Which biaxial strain in the (001) plane yields a mean nearest-neighbour distance of 1.6226 Å (within 0.0004 Å) for Si2GeO6 (C222)? We answer with LDA calculations in VASP 6.6.1. The set of possible settings consists of -2, -1, 0, +1 and +2 % and nothing in between.

A first run at 0 % returns 1.6214 Å.

We know that stretching a crystal usually moves its atoms apart. With the current value too low, this points to +2 %, which yields 1.6260 Å.

The runs at 0 % and +2 % bracket the target. We try +1 % in between and obtain 1.6236 Å.

Between the neighbouring settings 0 % and +1 % the result passes the target 1.6226 Å, but neither run lands within the tolerance. Of the two, +1 % gives the closer value, 1.6236 Å. Interpolating linearly, we place the target at roughly +0.5 %.